Goal for TiAs (NiAs type): find the biaxial strain in the (0001) plane at which its volume per atom reaches 17.9 Å³, within 0.1 Å³. We calculate this with PBE in SIESTA 5.4.2. The available settings are limited to -0.8, 0, +0.8 and +1.6 %, and the answer must be sought among these.

First run at 0 %: 18.1 Å³.

With the value too high and knowing that stretching a crystal usually gives it more volume, we step over to -0.8 %. That run gives 17.9 Å³.

That matches 17.9 Å³ within the tolerance. Search finished.